**Which pressure brings Ge2TeS (P4/mmm) to the target density?**

Using rVV10 in VASP, we look for the pressure at which Ge2TeS (P4/mmm) has a density of 5.290 g/cm³, give or take 0.030 g/cm³. The settings we can compute are limited to 0, 1.5, 3 and 6 GPa.

The first run, at 1.5 GPa, gives 5.176 g/cm³. So far the result is too low. We know that pressure raises the density, and that points the search toward 3 GPa. The run with 3 GPa gave 5.304 g/cm³. This meets the target of 5.290 g/cm³ within the tolerance, so no further runs are needed.